Which of the crystals with the antifluorite structure has the wanted linear thermal expansion coefficient at 300 K

Here's a search through 8 crystals with the antifluorite structure for a linear thermal expansion coefficient at 300 K of 31 ×10⁻⁶/K (tolerance 1 ×10⁻⁶/K). Each linear thermal expansion coefficient at 300 K is a PBE calculation in Quantum ESPRESSO, done one candidate at a time. From earlier calculations we already know the bulk modulus of every candidate:

| candidate | bulk modulus (GPa) |
|---|---|
| Li2Te | 26 |
| Ca2Si | 37 |
| Mg2Si | 54 |
| Rb2S | 16 |
| Li2Se | 34 |
| Li2S | 41 |
| Na2O | 46 |
| Rb2Te | 11 |

Earlier results for crystals with the antifluorite structure show that a higher bulk modulus mostly goes with a smaller linear thermal expansion coefficient at 300 K, so that's a useful guide for picking the next candidate.

Li2Se comes first, at 25 ×10⁻⁶/K. Too low. Moving to a lower bulk modulus, the next candidate is Rb2S (16 GPa), which gives 31 ×10⁻⁶/K. This crystal fits 31 ×10⁻⁶/K, which means the search is over after two runs.